Our aim was to tune the pressure until the product of resistivity and mean free path of YGa2 (P6/mmm) came within 0.030 ×10⁻¹⁶ Ω m² of 15.380 ×10⁻¹⁶ Ω m². All runs were done in VASP 6.6.1 with r2SCAN. The runs were limited to 0, 1, 2 and 4 GPa, so no other settings were available to us.

The first run, at 2 GPa, gives 15.246 ×10⁻¹⁶ Ω m². This is lower than we want, and we need a second point to see which way to go. At 0 GPa we get 15.535 ×10⁻¹⁶ Ω m². Drawing a straight line through the last two results puts the target near 1.1 GPa, so we ran the closest available setting, 1 GPa, and got 15.381 ×10⁻¹⁶ Ω m². That lies within the tolerance of the target, so no more runs are needed.

All of the runs described so far are summarised in the table below, in the order in which they were made.

```
pressure (GPa),resistivity × mean free path (×10⁻¹⁶ Ω m²)
2,15.246
0,15.535
1,15.381
```